The pressure is sought at which CdTe (wurtzite) has a band gap of 0.86 eV, to within 0.01 eV. The band gap is calculated with WC using SIESTA 5.4.2. Calculations are available only at the following settings: 0, 0.5, 1 and 1.5 GPa.

Run 1 is made at 0 GPa and gives 0.75 eV. The first run used the extreme setting at one end of the available range, and its value was already too low. Only settings on one side of it could therefore raise the value, and the next run used 0.5 GPa, which gave 0.79 eV. A straight line through the last two runs reaches the target at about 1.37 GPa. The nearest available setting is 1.5 GPa, which gives 0.87 eV. The deviation from the target is within the tolerance. The search therefore ends.

The table below lists all runs described above, in the order in which they were made.

| pressure (GPa) | band gap (eV) |
|---|---|
| 0 | 0.75 |
| 0.5 | 0.79 |
| 1.5 | 0.87 |